Band gap of GaBP2 (P3m1) versus biaxial strain in the (0001) plane: search for a target value

Target: a band gap of 1.13 eV for GaBP2 (P3m1), within 0.01 eV. The biaxial strain in the (0001) plane is varied, and each run is calculated with G0W0@PBE in VASP. Before the calculations, each structure was relaxed with PBEsol. The available settings are limited to 0, +1, +2 and +3 %.

A first run at 0 % gives 1.02 eV.

With the value of the first run too low at the extreme setting, the search can proceed in one direction only. It continues with +1 %, giving 1.13 eV. This lies within the tolerance, and the search is complete.